This search looks among 10 crystals of space group Pnnm for a density of 10.45 g/cm³ within 0.30 g/cm³. Each candidate is calculated in turn with r2SCAN in VASP. Below, each candidate is listed with its known mean atomic mass.

```
candidate  mean atomic mass (u)
RuSb2                       115
SrCl2                        53
PtGe2                       113
RuAs2                        84
RuBi2                       173
OsSe2                       116
Ba2SO                        81
CaI2                         98
RuP2                         54
FeP2                         39
```

The choice of candidates draws on earlier results for crystals of space group Pnnm, in which those with a higher mean atomic mass mostly show a higher density. A first calculation on RuAs2 yields 8.23 g/cm³. The value lies below the target. A candidate with a higher mean atomic mass is needed. PtGe2, at 113 u, gives 10.64 g/cm³. This crystal is the one that was looked for, and the search ends here.